This memo sets out a search among 15 crystals of two elements for a band gap of 2.535 eV within 0.200 eV, calculating one candidate at a time with LDA in VASP 6.6.1. The geometries used here are those obtained from an earlier relaxation with HSE06. Known values of mean atomic mass for the candidates are as follows.

```
candidate         mean atomic mass (u)
WO3 (Pbcn)                       57.96
K2S3 (Cmc2_1)                    34.88
MgF2 (rutile)                    20.77
ZrO2 (P2_1/c)                    41.07
TlCl (rock salt)                119.91
TiO2 (Pnma)                      26.62
CdSe (P6_222)                    95.69
CaO2 (C2/c)                      24.03
MgTe (NiAs type)                 75.95
In2S3 (R-3c)                     65.16
Si3N4 (P6_3/m)                   20.04
ZrO2 (C2/m)                      41.07
Ta2O5 (C2/c)                     63.13
HfO2 (P2_1/c)                    70.16
TiO2 (P6_3/mmc)                  26.62
```

The selection draws on earlier results for crystals of two elements, in which a higher mean atomic mass has mostly been accompanied by a smaller band gap.

MgF2 was calculated first and gives 6.725 eV. Being too high, this points towards a higher mean atomic mass. The candidate CdSe, with a mean atomic mass of 95.69 u, gives 0.000 eV. The last two results, joined by a straight line, point to a mean atomic mass of about 67.45 u. In2S3, with 65.16 u, is the closest remaining candidate and gives 0.278 eV. This is below the target, so a crystal with a lower mean atomic mass was chosen next: TiO2 (Pnma), whose mean atomic mass is 26.62 u. It gives 2.450 eV. The result lies within tolerance of the target of 2.535 eV, so the search closes with this crystal.